At which biaxial strain in the (001) plane does the volume per atom of Si4GeSnN8 (Pm) come to 11.733 Å³, within 0.020 Å³? Runs with PET-OMat-S in UPET were made to find out. No runs were possible between or beyond the listed settings, which were -3, -2, -1 and 0 %.

A first run at 0 % gave 11.887 Å³. The result up to this point was too high, and stretching a crystal usually gives it more volume. The search therefore went on with -2 %, which gave 11.565 Å³. A straight line through the last two runs reached the target at about -1.0 %. The nearest setting available, -1 %, gave 11.729 Å³. This was within the tolerance, and the search ended after three runs.